We search 8 crystals of space group P3 for a mean nearest-neighbour distance of 2.07 Å, within 0.01 Å, calculating one candidate at a time with SevenNet-l3i5+D3(BJ) in SevenNet 0.13.0.

The candidates and their known mean atomic masses are as follows.

```
candidate    mean atomic mass (u)
Li6SiSn2F18                  24.0
ZnI2O6                       46.1
GaIn4BN6                     52.0
Li6Si2SnF18                  20.7
ScGaIn4N6                    54.8
YGaIn4N6                     58.5
AlGaIn4N6                    53.3
K4TaSbO6                     46.3
```

Among crystals of space group P3, a higher mean atomic mass has mostly gone with a larger mean nearest-neighbour distance in earlier results, and the search uses this.

1. First comes GaIn4BN6, whose mean nearest-neighbour distance is 1.87 Å.
2. This is too low, so a crystal with a higher mean atomic mass is next: YGaIn4N6, with 58.5 u. It gives 2.09 Å.
3. The last two results, joined by a straight line, reach the target at a mean atomic mass of about 57.9 u. Next comes ScGaIn4N6, the closest left at 54.8 u, which gives 2.07 Å.

The search stops here, since this crystal meets the requirement. It took three runs.